What pressure puts the lattice parameter a of Sr2ZrHfO6 (Pmm2) at 4.062 Å? Within 0.004 Å is good enough. We try settings one by one with PBEsol in VASP. We can't pick any setting we like. We can run at 0, 3, 6, 9 and 12 GPa, and only there.

We start at 0 GPa. That gives 4.105 Å. So far the value is too high. We know that pressure usually shortens the lattice parameters. So the next setting is 3 GPa. It gives 4.082 Å. Draw a straight line through the last two runs. It hits the target at about 5.6 GPa. The nearest setting we can use is 6 GPa. There we get 4.061 Å. That is within the tolerance. We stop here.